Finding the biaxial strain in the (001) plane at which HfSiC2 (P-4m2) reached a chosen mean nearest-neighbour distance

For HfSiC2 (P-4m2), we looked for the biaxial strain in the (001) plane at which the mean nearest-neighbour distance was 2.0079 Å, give or take 0.0020 Å. We ran PBEsol in SIESTA at one setting after another. We restricted ourselves to -2, -1, 0, +1 and +2 %, because no calculations could be carried out at any other setting.

The first run, at 0 %, gave 2.0002 Å. We were too low at this stage. Since stretching a crystal usually moves its atoms apart, we moved to +1 %, on the side that should correct this. That run gave 2.0085 Å. That was close enough, and the search ended here.